This search looked for the biaxial strain in the (0001) plane at which Ni3Ir3Si2Ge (P-6) had a density of 12.73 g/cm³, within 0.01 g/cm³. All runs used PBE in CP2K. Calculations were possible only at -2.25, -1.5, -0.75 and 0 %, so the search was restricted to these settings.

We started at -1.5 %, which gave 12.81 g/cm³. So far the value had been too high. It is established that stretching a crystal usually lowers its density, so -0.75 % was chosen for the next run, and it gave 12.73 g/cm³. This was within the tolerance, and the search ended there.